The strain along [100] under uniaxial stress at which Na2SO4 (Fddd) reaches a target band gap

We searched for the strain along [100] under uniaxial stress at which the band gap of Na2SO4 (Fddd) equals 5.156 eV to within 0.007 eV. All runs used LDA as implemented in Quantum ESPRESSO 7.5. No setting other than 0, +1, +2 and +3 % is accessible to the calculations.

At 0 %, the first calculation gave 5.243 eV. Starting at the limit of the range, the first run gave too high a value. The remaining settings all lie on one side of it. Of these, +1 % comes next. Its run gives 5.209 eV. Drawing a straight line through the last two results gives about +2.6 % for the target. The closest setting available, +3 %, gave 5.135 eV. A straight line through the last two runs reaches the target at about +2.4 %. The nearest available setting is +2 %, which gave 5.172 eV. The search ends without a suitable setting. The neighbouring settings +2 % and +3 % bracket the target of 5.156 eV. Both results lie outside the tolerance. The nearer result is 5.172 eV, obtained at +2 %. Linear interpolation places the target at about +2.4 %.